Search over biaxial strain in the (001) plane for a target minimum direct gap in Mg2ScGa3O8 (Cm)

The aim here is to find the biaxial strain in the (001) plane at which Mg2ScGa3O8 (Cm) has a minimum direct gap of 2.580 eV, within 0.007 eV. The minimum direct gap was calculated with PBE in VASP. Only the settings -1.5, -0.75, 0, +0.75 and +1.5 % are accessible in these calculations.

The search begins at 0 %, with a result of 2.520 eV.

This lies below the target. To learn in which direction the value changes, a second run was made at −1.5 %, giving 2.597 eV.

Since the target falls between the values at −1.5 % and 0 %, we chose −0.75 %, which lies between them. This gives 2.560 eV.

The target of 2.580 eV lies between the results for the neighbouring settings −1.5 % and −0.75 %, but neither result is within the tolerance. The closest is −1.5 %, with 2.597 eV. A straight line between the two results reaches the target at about −1.16 %.